Goal: a product of resistivity and mean free path of 6.88 ×10⁻¹⁶ Ω m² for ZrN (rock salt), within 0.02 ×10⁻¹⁶ Ω m², by varying the biaxial strain in the (001) plane. All runs use PBE in VASP 6.6.1. Only the settings 0, +1.2, +2.4 and +3.6 % are available for runs.

A first run at +3.6 % yields 7.00 ×10⁻¹⁶ Ω m². Result of the first run, at the edge of the range: too high. The search therefore moves to the only side left and runs +2.4 %, obtaining 6.96 ×10⁻¹⁶ Ω m². From a straight line through the last two results, the target lies near 0.0 %. At 0 %, the closest available setting, the result is 6.69 ×10⁻¹⁶ Ω m². The last two runs give a linear estimate of about +1.7 %, so the next run is at +1.2 %, the nearest available setting. It gives 6.87 ×10⁻¹⁶ Ω m². The tolerance is met, which completes the search after four runs.